For Ga2O3 (R-3c), we look for the thickness of a film with (0001) faces at which the band gap comes to 2.91 eV, allowing a deviation of 0.02 eV. Each run uses PBE+D4 in VASP. Structural relaxation was not part of these runs: it had been done before with PBEsol. Calculations are available only at the following settings: 6.7, 9, 11.2 and 13.4 Å.

Starting at 13.4 Å, the calculation yields 2.83 eV. Our first choice was an extreme setting, and it produced a value that is too low. Only one side of the range is left to search. Running 11.2 Å gives 2.85 eV. Moving further in the same direction, to 6.7 Å, we obtain 3.15 eV. Since the target falls between the values at 6.7 Å and 11.2 Å, the next run is at 9 Å, between the two. The result is 2.92 eV. Since this result is within the tolerance of the target, no further run is needed.